The aim of this search is to find which of 10 magnesium vacancies in crystals that contain sulfur has a defect formation energy of 5.444 eV, within 0.100 eV. The defect formation energy is calculated with PBEsol in VASP for one candidate at a time. For each candidate, the maximum shift of a host atom is already known from earlier calculations. These values are listed below.

```
candidate,crystal structure,defect,max. shift of a host atom (Å)
MgAl2S4,Pnma,"Mg vacancy, cell of 27 atoms",0.18
MgS,P6_3mc,"Mg vacancy (site 1 of 2), cell of 31 atoms",0.34
MgZn3S4,P3m1,"Mg vacancy, cell of 31 atoms",0.12
MgZn2CdS4,P3m1,"Mg vacancy, cell of 31 atoms",0.08
Mg5ZnS6,Cmmm,"Mg vacancy (site 2 of 3), cell of 23 atoms",0.09
MgCdS2,P3m1,"Mg vacancy, cell of 35 atoms",0.14
MgCdSeS,Pmm2,"Mg vacancy (site 1 of 3), cell of 23 atoms",0.25
Mg2ZnCdS4,R3m,"Mg vacancy (site 2 of 2), cell of 31 atoms",0.07
Mg2Zn3SeS4,R3m,"Mg vacancy (next to 3 S and 1 Se), cell of 29 atoms",0.20
Mg6Te4SeS,C2/m,"Mg vacancy (site 1 of 2), cell of 35 atoms",0.26
```

For magnesium vacancies in crystals that contain sulfur, it is known from earlier results that the maximum shift of a host atom and the defect formation energy mostly move in opposite directions: those with a larger maximum shift of a host atom tend to have a lower defect formation energy. This served as a guide in choosing.

As a starting point, the Mg vacancy in MgAl2S4 is calculated, giving a defect formation energy of 5.829 eV.

Since the result lies above the target, the next candidate should have a larger maximum shift of a host atom. This is the Mg vacancy in Mg2Zn3SeS4, with 0.20 Å, and its calculation gives 5.432 eV.

The result agrees with the target of 5.444 eV within the tolerance, and the search among the crystals ends here.